From a set of 12 films that contain germanium, a crystal with an electron affinity of 3.483 eV, within 0.060 eV, is to be found by successive LDA calculations with SIESTA. The geometries used here were obtained from an earlier relaxation with PBE. For each candidate, the band gap obtained in earlier calculations is summarised in the table below.

| candidate | crystal structure | film | band gap (eV) |
|---|---|---|---|
| Si2GeSn(11-20) | R3m | 4.1 Å, H-capped | 1.922 |
| Si2Ge5C3(11-20) | R3m | 6.9 Å | 0.175 |
| Si7Ge(010) | Cmm2 | 14.2 Å, H-capped | 0.416 |
| Ge3Sn(100) | Pmn2_1 | 4.2 Å, H-capped | 2.513 |
| HfGeO4(001) | I4_1/a | 5.3 Å | 3.109 |
| Si3GeC2(100) | C2 | 10.2 Å | 0.197 |
| GeSe2(110) | I-42d | 12.9 Å | 1.375 |
| SiGe(11-20) | R-3m | 6.0 Å, H-capped | 1.365 |
| SiGe2Sn(11-20) | R3m | 6.3 Å, H-capped | 1.171 |
| SiGeSn2(11-20) | P3m1 | 6.4 Å, H-capped | 1.537 |
| GeSn(110) | zinc blende | 4.4 Å, H-capped | 1.436 |
| Si3Ge2C(100) | Imm2 | 3.6 Å | 0.819 |

Among films that contain germanium, a smaller electron affinity has mostly been found together with a larger band gap in earlier work. The selection is guided accordingly. Si3Ge2C(100) is calculated first and gives 4.303 eV. As the result is too high, Si2GeSn(11-20) is calculated next, its band gap of 1.922 eV being larger. It yields 3.183 eV. A linear estimate from the last two results puts the target near a band gap of 1.627 eV. The nearest remaining candidate, SiGeSn2(11-20), with 1.537 eV, yields 3.502 eV. This crystal is therefore the one sought, and the search was ended after three runs.